For In3TlBi3Sb (Amm2), we want a volume per atom of 31.272 Å³ (within 0.040 Å³) and ask which biaxial strain in the (001) plane gives it. Calculations with MACE-MPA-0 in MACE were used to find out. Our choice was restricted to the settings we could actually run, which were -1.5, 0, +1.5 and +3 %.

We started at 0 % and got 31.016 Å³. Our current value is too low. From physics we expect that stretching a crystal usually gives it more volume. Following that, we chose +3 %, and it gave 31.512 Å³. From a straight line through the last two runs we expect the target at about +1.5 %. The nearest setting is +1.5 %, giving 31.286 Å³. This is close enough to 31.272 Å³, and we are done after three runs.